Screening crystals of space group Fm-3m by their formation energy

The goal is a formation energy of -1.591 eV/atom, within 0.100 eV/atom, found among 11 crystals of space group Fm-3m. The formation energy of each candidate is calculated in turn with r2SCAN in VASP. Here is the mean nearest-neighbour distance of each candidate, from earlier calculations.

| candidate | mean nearest-neighbour distance (Å) |
|---|---|
| Ca6SiGeO2 | 2.55 |
| ZnWPb2O6 | 2.12 |
| ZrVF6 | 2.02 |
| Ba2BiPO6 | 2.04 |
| Sr2TaAlO6 | 2.09 |
| SrPb2TeO6 | 2.17 |
| Li8I7Cl | 2.91 |
| Sr2FeWO6 | 2.12 |
| Na3Bi | 3.29 |
| Rb2GeF6 | 2.08 |
| Ag2SeBr6 | 2.77 |

Earlier results for crystals of space group Fm-3m show that those with a larger mean nearest-neighbour distance mostly have a higher formation energy. We use this to choose the next candidate.

The first candidate is Ag2SeBr6. Its formation energy comes out at -0.159 eV/atom. That is above the target. A crystal with a smaller mean nearest-neighbour distance should help, so SrPb2TeO6 (2.17 Å) is next, giving -1.648 eV/atom. SrPb2TeO6 meets the target with -1.648 eV/atom, after two runs.